The task was to determine at which biaxial strain in the (0001) plane Ti2Sn (P6_3/mmc) has a strain normal to the plane of −0.34 % to within 0.03 %. I answered it with PBEsol runs in VASP 6.6.1. Only the settings -1, -0.5, +0.5 and +1 % are open to me for calculations.

The first run, at −1 %, gave 0.35 %. The value so far is too high. Since a crystal that is stretched in a plane usually gets thinner across it, I moved to −0.5 %, which gave 0.17 %. A straight line through the last two runs reaches the target at about +0.92 %. The nearest available setting is +1 %, which gave −0.34 %. The result lies within the tolerance of the target, so no further runs are needed.